## Search among crystals of space group P3m1 for a given elastic constant C33

Which of 13 crystals of space group P3m1 has an elastic constant C33 of 649.52 GPa within 20.00 GPa? Elastic constant C33 is calculated one candidate at a time with PET-MAD-S 1.6 in UPET. The mean nearest-neighbour distance of the candidates, from earlier calculations:

| candidate | mean nearest-neighbour distance (Å) |
|---|---|
| In6PN5 | 2.188 |
| CdSiSb2 | 2.628 |
| Cu2AgSb | 2.590 |
| TaV2CN2 | 2.106 |
| MgCdHgSe3 | 2.622 |
| Ge2Pb9C | 2.706 |
| HfTi4NbC6 | 2.199 |
| TaW3CN3 | 2.174 |
| Al2GaSb3 | 2.669 |
| MgCdHgS3 | 2.504 |
| MgCdHgTe3 | 2.818 |
| NbSi3Ge2C2 | 2.053 |
| K2Cd2SbP | 2.906 |

In earlier results for crystals of space group P3m1, mean nearest-neighbour distances and elastic constants C33 mostly move in opposite directions: a larger mean nearest-neighbour distance usually means a lower elastic constant C33. This guides the choice.

1. Starting with K2Cd2SbP: elastic constant C33 30.76 GPa.
2. Since the target is undershot, the next candidate is TaW3CN3, whose mean nearest-neighbour distance is smaller at 2.174 Å, and it returns 660.40 GPa.

This crystal is the one looked for, and the search ends here.